Control of the volume per atom of ZrHfN2 (P4/mmm) by the pressure

At which pressure does the volume per atom of ZrHfN2 (P4/mmm) reach 11.929 Å³, within 0.020 Å³? RPBE calculations in Quantum ESPRESSO 7.5 answer this. Calculations are available only at the following settings: 0, 3, 6 and 9 GPa.

A first run is made at 6 GPa. It gives 11.807 Å³.

The result is too low, and because pressure lowers the volume per atom, the next setting is 0 GPa. It yields 12.082 Å³.

The last two runs, joined by a straight line, meet the target at about 3.3 GPa. The run at 3 GPa, the nearest available, gives 11.941 Å³.

The result meets the target of 11.929 Å³ within the tolerance, so no further run is needed. The search took three runs.